Using vdW-DF-cx in SIESTA, I calculate the formation energy of one candidate at a time, looking among 14 crystals that contain carbon for a value of 0.5679 eV/atom within 0.0700 eV/atom. The table below lists the volume per atom of every candidate, taken from earlier calculations.

| candidate | structure | volume per atom (Å³) |
|---|---|---|
| TaSi3SnC3 | R3m | 13.442 |
| TaWC | P3m1 | 13.034 |
| MgSc6CdC2 | Fm-3m | 18.845 |
| ZrTi2VC4 | Pmmm | 10.446 |
| In4SnC2 | R3m | 21.754 |
| LiC12 | P6/mmm | 8.647 |
| NbSi3Ge2C2 | P3m1 | 14.725 |
| TaNbC2 | R-3m | 11.094 |
| ZrSi3Ge2C2 | P3m1 | 15.284 |
| Ta2VC3 | P-6 | 11.072 |
| GeC2O6 | C2 | 8.983 |
| HfSiSnC | Pmm2 | 18.297 |
| ZrHfCN | P3m1 | 12.241 |
| CrBC | R-3m | 7.652 |

Within crystals that contain carbon, earlier results link a larger volume per atom to a higher formation energy in most cases. I let this steer the search.

1. The search begins with ZrHfCN, with a formation energy of −1.4859 eV/atom.
2. Too low. I pick MgSc6CdC2, with a larger volume per atom of 18.845 Å³, and get −0.4637 eV/atom.
3. Since the value falls short, I move to a larger volume per atom and choose In4SnC2 (21.754 Å³). The result is 0.7429 eV/atom.

The search closes without a hit. Aiming at 0.5679 eV/atom, I expected the wanted volume per atom to fall between 18.845 Å³ and 21.754 Å³, following the results so far and the search rule. No candidate left untried falls in that range. My closest result was 0.7429 eV/atom, for In4SnC2.